For Al2O3 (R-3c), the question is which pressure gives a minimum direct gap of 6.231 eV, with a tolerance of 0.030 eV. The runs use PBE+D3(BJ) in Quantum ESPRESSO. Calculations are available only at 0, 1.5, 3 and 6 GPa.

At 6 GPa, the first calculation gives 6.313 eV. At the first setting, which lies at the edge of the range, the value was too high. The search continues on the only side left, with 1.5 GPa, and the result is 6.095 eV. Drawing a straight line through the last two results puts the target near 4.3 GPa. The run is made at 3 GPa, the nearest available setting, and gives 6.168 eV. The settings 3 GPa and 6 GPa are neighbours, and the target of 6.231 eV lies between their results, yet neither result falls within the tolerance. The closer of the two is 3 GPa, with 6.168 eV. A straight line between the two results would reach the target at about 4.3 GPa.